Matching a wanted formation energy within crystals of space group P4/mmm that contain chlorine

Which of 13 crystals of space group P4/mmm that contain chlorine has a formation energy of -1.21 eV/atom, within 0.03 eV/atom? We calculate the formation energy one candidate at a time with PET-OMat-S in UPET.

Earlier calculations give the volume per atom of each candidate:

```
candidate,volume per atom (Å³)
Rb2AlTlCl6,32.7
KCuCl2,24.4
Cs2SnPbCl6,36.8
CsLiPb2Cl6,36.8
LiCuCl2,16.9
CsSnBr2Cl,39.3
Cs2CdPbCl6,33.9
K3BaSe2Cl,40.3
Rb2LuTlCl6,36.7
Cs2CdPbBr5Cl,38.5
MnCrTl2Cl6,25.4
NaCuCl2,19.3
Au4BN2Cl,16.3
```

Earlier results for crystals of space group P4/mmm that contain chlorine show that those with a larger volume per atom mostly have a lower formation energy. This guides the choice of candidates.

The first candidate is LiCuCl2, and its formation energy comes out as -0.86 eV/atom. Too high. The next choice is KCuCl2, whose volume per atom of 24.4 Å³ is larger, and its result is -1.01 eV/atom. A straight line through the last two results puts the target at a volume per atom of about 34.4 Å³. Of the remaining candidates, Cs2CdPbCl6 comes nearest (33.9 Å³), and it gives -1.67 eV/atom. A linear estimate from the last two results gives a volume per atom of about 27.3 Å³. The closest remaining candidate is MnCrTl2Cl6, at 25.4 Å³, which yields -1.19 eV/atom. This crystal falls within the tolerance and is therefore the match. The search took four runs.